**Finding the strain along [100] under uniaxial stress that gives ZrTi2Si2Ge (Cmmm) a target mean nearest-neighbour distance**

Goal: a mean nearest-neighbour distance of 2.6232 Å (tolerance 0.0008 Å) for ZrTi2Si2Ge (Cmmm), by adjusting the strain along [100] under uniaxial stress. Method: PBE in GPAW 26.7.0. The available settings are limited to -0.75, 0, +0.75 and +1.5 %, and I have no runs at any other value.

I started at 0 % and obtained 2.6286 Å.

So far the result is too high. It is known that stretching a crystal usually moves its atoms apart. On that basis I continued with −0.75 %, which gave 2.6234 Å. At −0.75 % I obtained 2.6234 Å, which meets the target. In total I needed two runs.